# Films that contain gallium: search for a crystal with the required minimum direct gap

Among 11 films that contain gallium, a crystal with a minimum direct gap of 1.853 eV (tolerance 0.090 eV) was sought. Each candidate was calculated in turn with r2SCAN in VASP. The table below records the mean nearest-neighbour distance of each candidate, as obtained in earlier calculations.

```
candidate           crystal structure    film  mean nearest-neighbour distance (Å)
AlGaSbAs(11-20)                  P3m1   6.3 Å                               2.4847
Ga3In2SbAs4(11-20)                R3m   8.4 Å                               2.4972
Al3Ga2P5(010)                      Cm   7.7 Å                               2.3277
ScAl2GaO6(10-10)                P-3m1  10.9 Å                               1.8732
GaB2As3(100)                     Imm2   5.4 Å                               2.1188
GaSb(10-10)                  wurtzite  14.9 Å                               2.6317
Al4GaSb4As(010)                    Cm   8.7 Å                               2.5687
Al2GaB3N6(10-10)                 P31m  12.8 Å                               1.6055
Ga3As2P(010)                     Imm2  17.8 Å                               2.3869
Al2Ga3Sb5(100)                   Imm2   6.5 Å                               2.6557
Ga4CdSb4S(11-20)                  R3m   6.4 Å                               2.5612
```

The choice was guided by earlier results for films that contain gallium, among which a larger mean nearest-neighbour distance mostly went with a smaller minimum direct gap.

1. A first calculation for ScAl2GaO6(10-10) returned 3.016 eV.
2. Too high. The next candidate, Al3Ga2P5(010), had a larger mean nearest-neighbour distance (2.3277 Å) and gave 1.850 eV.

This crystal satisfied the criterion, and the search was closed.